# Finding a crystal with the right formation energy among crystals that contain potassium

Here there are 11 crystals that contain potassium, and the goal is the one whose formation energy comes to -1.87 eV/atom, within 0.08 eV/atom. Each candidate is calculated separately with PBEsol, using GPAW.

Here is the volume per atom for each candidate, taken from earlier calculations:

| candidate | structure | volume per atom (Å³) |
|---|---|---|
| KNaNbBiO6 | F-43m | 13.247 |
| CsKZnSe2 | P-4m2 | 31.123 |
| KGeI3 | cubic perovskite | 39.277 |
| K3Sb | P6_3/mmc | 41.517 |
| RbKO | P4/nmm | 23.506 |
| K2TaNbO6 | Fm-3m | 12.668 |
| K2InAgCl6 | Fm-3m | 26.956 |
| KY2CuS4 | Cmcm | 21.932 |
| KAgBr2 | P-3m1 | 28.130 |
| KScNb2O6 | I-42m | 11.900 |
| K4ScTaCl12 | R-3m | 27.634 |

Earlier results for crystals that contain potassium show that a larger volume per atom mostly goes with a higher formation energy, and we use that to pick the next candidate. The first calculation is for K2InAgCl6, and the result is -1.37 eV/atom. We're above the target, so we pick RbKO, whose volume per atom of 23.506 Å³ is smaller. That gives -0.92 eV/atom. That went the wrong way: RbKO takes us further from the target, which shows the volume per atom alone doesn't decide it. We keep going. We're above the target, so we pick KScNb2O6, whose volume per atom of 11.900 Å³ is smaller. That gives -2.63 eV/atom. Since that is too low, KY2CuS4, with a larger volume per atom of 21.932 Å³, is next. Result: -1.74 eV/atom. The result is too high, so a crystal with a smaller volume per atom comes next: KNaNbBiO6, with a volume per atom of 13.247 Å³. It gives -1.85 eV/atom. So this is the crystal we were looking for.